I look among 9 crystals of space group Pmma for one with a longitudinal speed of sound of 5.15 km/s, within 0.04 km/s. Each candidate is calculated separately with PET-OMAD-S in UPET. For each candidate, the volume per atom is known from earlier work, and I collect the values in the following table.

| candidate | volume per atom (Å³) |
|---|---|
| Ti2TaVMo2 | 16.0 |
| NbPt | 15.9 |
| TaPt | 15.9 |
| ZrTaN2 | 11.0 |
| OsRe | 14.2 |
| PtMo | 14.9 |
| SiSn | 26.6 |
| VPt | 13.8 |
| PtRe | 14.6 |

I choose the candidates using a trend from earlier results: among crystals of space group Pmma, the longitudinal speed of sound is mostly lower where the volume per atom is larger.

Starting with SiSn, I find 4.48 km/s.

The result is below the target. I therefore choose Ti2TaVMo2, with a smaller volume per atom of 16.0 Å³, and get 5.16 km/s.

So this crystal is the one I wanted, and I stop here.